Here, PBEsol calculations in the unnamed code locate the pressure that gives Ni2PtSi2Ge (Pmm2) a mean nearest-neighbour distance of 2.28 Å to within 0.01 Å. Only the settings 0, 4, 8 and 16 GPa are available for this search.

Starting at 8 GPa, the calculation gives 2.30 Å.

The current value is too high. It is known that pressure usually brings the atoms closer together. This points the search to 16 GPa, and the run there gives 2.28 Å. This lies within the tolerance, so the search stops here.